Calculations with PBE in VASP 6.6.1 are used, one candidate at a time, to find which of 14 crystals that contain lead has a formation energy of -0.50 eV/atom to within 0.10 eV/atom.

For all candidates, the known mean atomic mass is given in the following table.

```
candidate,structure,mean atomic mass (u)
Sn2Pb2SeS3,R3m,103.4
VPbAsN,P3m1,86.8
Er5Fe2Pb,I4/mcm,144.4
Nb2Pb2O7,Fd-3m,64.7
CsPbBr3,I4/mcm,116.0
Ba2HfPbO6,P4/mmm,75.6
Ba3Ti2PbO9,Cmmm,57.3
LuNbPb2O6,P4/mmm,77.8
Hf4MnPb2,I4/mcm,169.0
ScNbPb2O6,P4/mmm,64.8
BaSn2PbO6,P4_2/mcm,67.8
GePbC2,P6_3mc,76.0
CdPbI4,P4/mmm,137.9
Li2Nb2PbO7,I4/mmm,43.2
```

Within crystals that contain lead, earlier results show that the formation energy is mostly higher where the mean atomic mass is higher. This tendency guides the selection.

For Ba3Ti2PbO9, the first candidate, the formation energy comes out as -2.62 eV/atom. With the value too low, CsPbBr3 follows, having a higher mean atomic mass of 116.0 u. It gives -1.41 eV/atom. The last two results, joined by a straight line, point to a mean atomic mass of about 160.1 u. With 169.0 u, Hf4MnPb2 comes closest of the remaining candidates. Its result is -0.14 eV/atom. According to a linear estimate from the last two results, the target lies at a mean atomic mass of about 154.0 u. Among those left, Er5Fe2Pb is nearest (144.4 u) and gives -0.18 eV/atom. The result is too high, so the next candidate should have a lower mean atomic mass: CdPbI4, at 137.9 u, which gives -0.49 eV/atom. Here the tolerance is met, and this crystal is the one that was looked for.